**Finding the strain along [11-20] under uniaxial stress that gives WMoSe3S (P3m1) a chosen minimum direct gap**

Using vdW-DF-cx in SIESTA, we search for the strain along [11-20] under uniaxial stress at which the minimum direct gap of WMoSe3S (P3m1) comes to 1.29 eV, allowing a deviation of 0.01 eV. The geometries rest on PBE+D3(BJ), with which we relax each crystal before the calculations reported here. Our calculations admit no settings other than -1.6, -0.8, 0, +0.8 and +1.6 %.

The search opens with a run at 0 %. It yields 1.32 eV.

Too high a value and only one run leave the direction open. A second calculation at +0.8 % returns 1.29 eV. Here the result reaches the target of 1.29 eV within the tolerance, and the search ends.